The band gap across crystals that contain scandium: a search for a set value

This search looks for a crystal with a band gap of 1.349 eV, within 0.100 eV, among 13 crystals that contain scandium. Each candidate is calculated separately with PBEsol as implemented in VASP 6.6.1. Values of mean nearest-neighbour distance for the candidates, as obtained in earlier calculations, are collected below.

| candidate | structure | mean nearest-neighbour distance (Å) |
|---|---|---|
| YSc5N6 | Pmmm | 2.2416 |
| Sc3InN4 | Pmmn | 2.1267 |
| LaScAlBiO6 | I-4 | 2.0248 |
| ScSn2BiO6 | Amm2 | 2.0708 |
| HoScSb2 | R-3m | 2.9547 |
| YSc2N3 | C2/m | 2.2673 |
| ScFeS3 | cubic perovskite | 2.3903 |
| Sr2ScReO6 | Fm-3m | 2.1321 |
| YScInN3 | Pmmm | 2.2956 |
| ScFeSb2O6 | R3m | 1.9770 |
| LuScTa2O8 | C2 | 1.9537 |
| NaScHf2O6 | I-42m | 2.1254 |
| ScAlCdO4 | R3m | 2.0312 |

Earlier results show that for crystals that contain scandium the band gap is mostly smaller when the mean nearest-neighbour distance is larger. The choice of candidates follows this trend.

Starting with ScFeS3, the calculated band gap is 0.000 eV.

With the value too low, the next choice is NaScHf2O6, whose mean nearest-neighbour distance of 2.1254 Å is smaller. The calculation gives 3.189 eV.

Joining the two latest results by a straight line gives a mean nearest-neighbour distance of roughly 2.2782 Å for the target. Among those left, YSc2N3, with 2.2673 Å, lies nearest. Its result is 0.000 eV.

A linear estimate from the last two results puts the target near a mean nearest-neighbour distance of 2.2073 Å. The nearest remaining candidate is YSc5N6 (2.2416 Å), which yields 0.000 eV.

Since the value falls short of the target, the search moves to a smaller mean nearest-neighbour distance and takes Sc3InN4 (2.1267 Å). Its result is 1.289 eV.

The result agrees with the target of 1.349 eV within the tolerance, and this crystal is therefore the one that was sought.